**Search over biaxial strain in the (0001) plane for a target volume per atom of SiGe (P-3m1)**

The target was a volume per atom of 22.1 Å³ for SiGe (P-3m1), with a tolerance of 0.1 Å³, and the setting to find was the biaxial strain in the (0001) plane. All runs used SCAN in GPAW 26.7.0. Only the settings 0, +1, +2 and +3 % were available for runs, so I could not check anything in between.

I started at 0 %, which gave 21.3 Å³. The result so far was too low, and stretching a crystal usually gives it more volume. That pointed to +2 % as the next setting, which gave 22.0 Å³. Since that was close enough to 22.1 Å³, no further runs were needed.